Which of 11 films that contain aluminium has an ionisation energy of 8.083 eV, within 0.070 eV? I calculated the ionisation energy with HSE06@PBE in GPAW, one candidate at a time. The atomic positions and cells had been relaxed with PBE before I ran these calculations. For each candidate, the band gap is known from earlier calculations. Here are the values.

| candidate | crystal structure | film | band gap (eV) |
|---|---|---|---|
| Al2SeS(100) | Pmn2_1 | 9.4 Å | 1.7 |
| AlGaInN3(11-20) | P3m1 | 9.9 Å | 2.0 |
| AlGaO3(100) | C2/m | 10.4 Å | 4.1 |
| AlGa2Sb3(11-20) | P3m1 | 4.4 Å | 1.7 |
| Al3Ga2As3P2(100) | Imm2 | 4.0 Å | 2.6 |
| HfAl2CdO6(11-20) | P-3m1 | 5.1 Å | 4.0 |
| Al4GaAs5(100) | Imm2 | 4.1 Å | 2.6 |
| AlGaTlP3(010) | Imm2 | 6.0 Å | 1.0 |
| Al2GaAs2P(010) | Imm2 | 18.0 Å | 1.7 |
| AlInP2(11-20) | R3m | 8.1 Å | 2.2 |
| Al3Ga2Sb5(010) | Cm | 6.6 Å | 0.6 |

Earlier results for films that contain aluminium show that those with a larger band gap mostly have a higher ionisation energy, and I used this to guide my choice. The search opens with Al2GaAs2P(010), whose ionisation energy turns out to be 5.667 eV. The value is too low, so the next candidate has a larger band gap: AlGaO3(100), at 4.1 eV, giving 8.115 eV. With this, the search is over: this crystal is the one I was after.